This section records a search for the biaxial strain in the (001) plane at which the in-plane stress of CoNi4Si10 (C2/m) equals 2.07 GPa to within 0.20 GPa. All runs used MACE-MPA-0 in MACE. My runs can be set up at -1, -0.5, +0.5 and +1 % and nowhere else.

The first run, at +0.5 %, gives 1.08 GPa. The current value is too low. From physics, more stretching needs more tensile stress. The next setting is therefore +1 %, and there the value is 2.12 GPa. That result lies close enough to the target of 2.07 GPa, and the search stops after two runs.